## Screening films that contain aluminium for a target minimum direct gap

We have 10 films that contain aluminium and want one with a minimum direct gap of 1.39 eV, allowing 0.07 eV. Calculations with r2SCAN in GPAW 26.7.0 are made for one candidate at a time. Earlier calculations give the following values of mean nearest-neighbour distance for the candidates.

| candidate | crystal structure | film | mean nearest-neighbour distance (Å) |
|---|---|---|---|
| AlSb(110) | zinc blende | 11.0 Å | 2.65 |
| AlGa2SbAs2(100) | I-4m2 | 8.2 Å | 2.48 |
| Al2SbP(11-20) | R3m | 12.4 Å | 2.43 |
| AlIn2As3(100) | I-4m2 | 6.3 Å | 2.55 |
| AlGaS3(010) | Cc | 9.6 Å | 2.23 |
| Ga3AlAs4(11-20) | P3m1 | 10.0 Å | 2.43 |
| GaAlAs2(11-20) | R3m | 6.0 Å | 2.44 |
| AlN(001) | – | 8 Å, Al at the surface | 2.01 |
| NaAlSi(100) | P4/nmm | 8.2 Å | 2.70 |
| AlAs(11-20) | wurtzite | 18.0 Å | 2.44 |

For films that contain aluminium, earlier results suggest that mean nearest-neighbour distance and minimum direct gap mostly move in opposite directions. A candidate with a larger mean nearest-neighbour distance is therefore likely to have a smaller minimum direct gap, and we choose accordingly.

We begin with NaAlSi(100), for which the calculation gives 0.34 eV. Too low, then, and so the next candidate should have a smaller mean nearest-neighbour distance. We take AlGa2SbAs2(100) (2.48 Å) and find 1.16 eV. This is too low, so we turn to a crystal with a smaller mean nearest-neighbour distance: Al2SbP(11-20), whose mean nearest-neighbour distance is 2.43 Å. It gives 1.42 eV. This value is within the tolerance, so this crystal is the one we wanted.